**Finding the strain along [010] under uniaxial stress that gives Al3As2P (Imm2) the wanted minimum direct gap**

We searched for the strain along [010] under uniaxial stress that brings the minimum direct gap of Al3As2P (Imm2) to 1.40 eV within 0.01 eV, calculating each setting with PBEsol in the unnamed code. The available runs are restricted to -2, -1, 0, +1 and +2 %, and intermediate settings were not computed.

The first run, at 0 %, gives 1.47 eV.
Since the value is too high and one run cannot tell which way to go, we checked +1 % as well and found 1.44 eV.
From a straight line through the two latest points, the target should lie at about +2.3 %. The closest setting, +2 %, gives 1.40 eV.
The result falls within the tolerance, so no further runs are needed. In total the search took three runs.